The question is which of 8 crystals that contain cadmium has a band gap of 1.62 eV, within 0.06 eV. I calculated the band gap with PW91 in Quantum ESPRESSO, one candidate at a time. Structural relaxation was done separately, with PBEsol, before any of these values were calculated. The mean atomic mass is already known for every candidate:

| candidate | structure | mean atomic mass (u) |
|---|---|---|
| Zn3CdS4 | P3m1 | 54.60 |
| Cd3AsP | P-6m2 | 88.63 |
| Zn2CdSn | F-43m | 90.47 |
| Cd4HgS5 | P6_3mc | 81.05 |
| TiCdSb2 | R3m | 100.95 |
| Mg3CdI2N2 | Cmm2 | 58.39 |
| MgZnCd2Te4 | I-4 | 103.11 |
| MgZnCd2S4 | I-4 | 55.34 |

The earlier results for crystals that contain cadmium point to a trend: a higher mean atomic mass mostly goes along with a smaller band gap. That's what guides the choice here.

Starting with Zn2CdSn, the calculated band gap is 0.00 eV. The value falls short, so the search moves to a lower mean atomic mass. Zn3CdS4, with 54.60 u, comes out at 1.60 eV. It's within the tolerance, so this is the one. Total: two runs.